Selecting among crystals of two elements by their minimum direct gaps

This search targets a minimum direct gap of 3.940 eV (within 0.200 eV) among 14 crystals of two elements. I calculate candidates one by one with PBE+D3 in GPAW 26.7.0. The geometries come from an earlier relaxation with PBE+D3(BJ), not from the method used for the properties.

Below, the candidates are listed with their mean atomic mass, which is already known.

```
candidate	structure	mean atomic mass (u)
ZnSe	P4/nmm	72
Sb2S3	Pnma	68
SiP	Cmc2_1	30
BeCl2	Ibam	27
InS	R3m	73
InTe	R3m	121
SnS2	P6_3mc	61
H2O	I4_1/amd	6
BeI2	Ibam	88
Bi2Te3	R-3m	160
BeBr2	Ibam	56
GaS	R3m	51
CdCl2	P-4m2	61
HC	P-3m1	7
```

For crystals of two elements, earlier results indicate that the minimum direct gap is mostly smaller where the mean atomic mass is higher. This guides my choice. I begin with H2O and find a minimum direct gap of 5.653 eV. Too high. A crystal with a higher mean atomic mass comes next, namely SiP at 30 u, which gives 1.211 eV. Drawing a straight line through the two most recent results, I place the target at a mean atomic mass of about 15 u. Among those left, HC (7 u) lies nearest and gives 3.902 eV. I therefore take this crystal as the one I was looking for, since its result meets the target within the tolerance. In total I made three runs.